Calculations with r2SCAN+D3(BJ) in VASP were used to find the biaxial strain in the (001) plane at which ZnSn7O8 (Pmm2) has a mean nearest-neighbour distance of 2.1484 Å, within 0.0007 Å. Runs can only be carried out at the following settings: -1.5, -1, -0.5 and 0 %.

The search was started at 0 %, where 2.1580 Å was obtained. So far the value is too high. The next setting, -0.5 %, was picked on the side indicated by the fact that stretching a crystal usually moves its atoms apart, and it gave 2.1534 Å.

The last two runs, joined by a straight line, reach the target at about -1.04 %. The run at -1 %, the nearest available setting, gave 2.1487 Å. The target of 2.1484 Å is met within the tolerance, so no further runs were needed.